Among 10 films that contain cadmium, one with an ionisation energy of 5.3 eV, to within 0.1 eV, is sought. Each candidate is calculated in turn with HSE06@PBE in GPAW. All calculations use crystal structures relaxed previously with PBE. Earlier calculations provide the band gap of all candidates. They are listed here.

```
candidate        crystal structure                   film  band gap (eV)
Cd2SeS(11-20)                  R3m                  6.4 Å            2.4
ZnCdO2(11-20)                 P3m1                  5.2 Å            2.5
MgCdO2(110)                 P4/mmm                 11.5 Å            1.7
ZnCd4Te5(100)                 Imm2                  4.6 Å            2.7
Zn3CdS4(11-20)                   –  8 Å, S at the surface            3.3
CsCdBr3(10-10)            P6_3/mmc                 20.5 Å            4.1
ZnCdHgTe3(010)                Imm2                  6.9 Å            1.8
MgCd2Se3(10-10)             P6_3mc                  7.5 Å            2.4
Zn2CdSe3(11-20)               P3m1                  8.3 Å            2.5
MgCdTe2(11-20)                P3m1                  7.0 Å            2.8
```

For films that contain cadmium, earlier results link the band gap to the ionisation energy: where the band gap is larger, the ionisation energy is mostly higher. The choice of candidates follows this.

For Cd2SeS(11-20), the first candidate, the ionisation energy comes out as 6.4 eV. Since the value is above the target, MgCdO2(110) is chosen for its smaller band gap of 1.7 eV. Its result is 5.4 eV. The search ends with this crystal, which meets the target of 5.3 eV after two runs.